At what strain along [100] under uniaxial stress does Ba2SrTi3O9 (P4/mmm) have a mean nearest-neighbour distance of 2.109 Å, within 0.001 Å? This is determined by calculation, using PBEsol in VASP 6.6.1. For this study, calculations are possible at -4.5, -3, -1.5 and 0 % and at no other setting.

We began at 0 %, which gives 2.127 Å. Because stretching a crystal usually moves its atoms apart, a value that is too high points towards -1.5 %. That setting is run next and yields 2.120 Å. A straight line through the last two runs reaches the target at about -3.9 %. The nearest available setting is -4.5 %, which gives 2.098 Å. On a linear estimate the target lies at roughly -3.0 %, so the next run was at -3 %. It gives 2.109 Å. This meets the target of 2.109 Å within tolerance. The search is complete after four runs.